The aim was to find the pressure at which the volume per atom of Sr3CrN3 (P6_3/m) reached 18.987 Å³, within 0.100 Å³. This was determined by calculations with PBE in VASP. The calculations were restricted to 0, 2.5, 5 and 10 GPa, and no other settings were available.

The first run, at 0 GPa, gave 19.905 Å³.

The current value was too high, and because pressure lowers the volume per atom, the search turned to the side this implied. At 5 GPa the result was 18.382 Å³.

From a linear estimate based on the last two runs, the target was expected at about 3.0 GPa. The next run, at 2.5 GPa, gave 19.026 Å³.

The value was within the tolerance, so the search concluded after three runs.